Runs at different values of the shear strain between [100] and [001] were performed with PBEsol in Quantum ESPRESSO 7.5 in order to bring the band gap of AlInAsP (Pmm2) to 0.973 eV, within 0.004 eV. Only the settings 0, +1.5, +3 and +4.5 % could be sampled in the runs.

At 0 %, a value of 1.007 eV is obtained. With the first run placed at the extreme setting and its value too high, all remaining candidates lay on one side. Of these, +3 % was calculated next and yielded 0.976 eV. Since the deviation from 0.973 eV is within the tolerance, this setting was accepted and the search was terminated after two runs.